# Screening crystals of four elements for a set transverse speed of sound

Using MACE-MPA-0+D3(BJ) in MACE, we calculate the transverse speed of sound of 10 crystals of four elements, one at a time, until we find one at 3.081 km/s within 0.050 km/s. For each candidate, the volume per atom is already known from earlier calculations. The values are collected in the following table.

```json
[
  {"candidate": "HfTiPb2O6", "structure": "P4/mmm", "volume per atom (Å³)": 13.28},
  {"candidate": "BaSrHf2O6", "structure": "Cmcm", "volume per atom (Å³)": 14.20},
  {"candidate": "MgZn3Cd2O6", "structure": "Cm", "volume per atom (Å³)": 13.41},
  {"candidate": "Ga4Te2SeS", "structure": "Pm", "volume per atom (Å³)": 26.13},
  {"candidate": "Ca3Ag3AsP2", "structure": "P-6", "volume per atom (Å³)": 19.81},
  {"candidate": "Be2SiGeAs4", "structure": "I-4", "volume per atom (Å³)": 19.12},
  {"candidate": "CuSiPS", "structure": "R3m", "volume per atom (Å³)": 17.28},
  {"candidate": "Zn2Sn2As3P", "structure": "C2", "volume per atom (Å³)": 24.55},
  {"candidate": "Mg2ZnCdO4", "structure": "Amm2", "volume per atom (Å³)": 13.64},
  {"candidate": "AlGaIn2O6", "structure": "P-3m1", "volume per atom (Å³)": 11.42}
]
```

For crystals of four elements, earlier results point to an opposite trend: a larger volume per atom mostly means a lower transverse speed of sound. That trend guides our choice. We begin with CuSiPS, which gives 2.700 km/s. We are too low, which points to a crystal with a smaller volume per atom. With 13.64 Å³, Mg2ZnCdO4 fits, and it gives 2.377 km/s. With Mg2ZnCdO4 we ended up further from the target, contrary to the rule of thumb. Clearly volume per atom does not decide everything, and we continue. We are too low, which points to a crystal with a smaller volume per atom. With 11.42 Å³, AlGaIn2O6 fits, and it gives 3.581 km/s. Joining the last two results with a straight line points to a volume per atom of about 12.34 Å³. Among the remaining crystals, HfTiPb2O6 is closest with 13.28 Å³. It yields 3.108 km/s. This crystal matches the target of 3.081 km/s, so the search ends after four runs.